Screening films with (110) faces for a target electron affinity

Using VASP with r2SCAN, we screen 8 films with (110) faces one by one for an electron affinity of 4.5 eV within 0.1 eV. The calculations use structures previously relaxed with PBE. From earlier calculations, the candidates have the following band gaps:

| candidate | crystal structure | film | band gap (eV) |
|---|---|---|---|
| Mg2Pb(110) | antifluorite | 4.9 Å | 0.5 |
| FeN(110) | zinc blende | 6.0 Å | 0.2 |
| InBi(110) | zinc blende | 4.8 Å | 0.9 |
| SiS2(110) | I-42d | 12.0 Å | 2.8 |
| ZnO(110) | rock salt | 10.7 Å | 0.3 |
| Na2Se(110) | – | 10 Å, Na at the surface | 2.5 |
| Hg3TeSe2(110) | – | 7 Å, Se at the surface | 0.7 |
| Cd5Te3Se2(110) | – | 12 Å, Se at the surface | 1.4 |

Among films with (110) faces, a larger band gap has mostly gone with a smaller electron affinity in earlier results, and this guides the search.

We start with Mg2Pb(110), whose electron affinity comes out as 3.3 eV. The result falls short of the target. Next is FeN(110), with a smaller band gap of 0.2 eV, which yields 5.1 eV. A straight line through the last two results puts the target at a band gap of about 0.3 eV. Of the remaining candidates, ZnO(110) (0.3 eV) comes nearest and gives 4.9 eV. No untried candidate has a band gap between 0.3 eV and 0.5 eV, the interval implied by the results so far and by the rule guiding the search. The search therefore ends without a match. The closest result is 4.9 eV, for ZnO(110).